## Adjusting biaxial strain in the (010) plane to reach a set mean nearest-neighbour distance for CaZn3O4 (Amm2)

For CaZn3O4 (Amm2), the biaxial strain in the (010) plane that gives a mean nearest-neighbour distance of 2.0033 Å, within 0.0020 Å, is sought here with rigid-ion Morse in LAMMPS. Calculations can be carried out only at the following settings: -2, -1, 0, +1 and +2 %.

At −2 %, the first run gives 1.9746 Å. So far the result is too low, and stretching a crystal usually moves its atoms apart. This points to −1 % as the next setting, which yields 1.9816 Å.

From a linear estimate through the last two runs, the target lies near +2.1 %. The run at +2 %, the closest available, gives 2.0046 Å. That result lies within the tolerance, so the search stops here after three runs.